Which pressure gives Sr2HfSnO6 (Fm-3m) the wanted volume per atom

This entry records a search over pressure for Sr2HfSnO6 (Fm-3m). The target is a volume per atom of 13.701 Å³, within 0.030 Å³, and each run is a PBE calculation in the unnamed code. The available runs cover 0, 2, 4 and 6 GPa and nothing in between.

At 6 GPa the result is 13.550 Å³. With the value too low, I used what is known from physics: pressure lowers the volume per atom. That pointed me to 4 GPa, and the run gave 13.706 Å³. This result meets the target within the tolerance, and two runs were enough.